# Finding the share of K replaced by Na that gives KInTe2 (I4/mcm) the right mean nearest-neighbour distance

The aim here is to find the share of K replaced by Na at which the mean nearest-neighbour distance of KInTe2 (I4/mcm) reaches 3.0198 Å, within 0.0020 Å. Calculations with r2SCAN in VASP 6.6.1 provide the answer. Because runs can only be performed at 0, 25, 50, 75 and 100 %, the question comes down to choosing among these settings.

A first calculation at 0 % yields 3.0494 Å. The search began at the edge of the range, where the result turned out too high. That narrowed the options to settings on one side only, and the following run, with 25 %, gives 3.0365 Å. A straight line through the last two runs reaches the target at about 57 %. The nearest available setting is 50 %, which gives 3.0346 Å. The direction was right and the distance too short. Going on to 75 % gives 3.0187 Å. That falls inside the tolerance, which brings the search to a close. Judging by interpolation between the runs, exactly 3.0198 Å lies at around 73.3 %.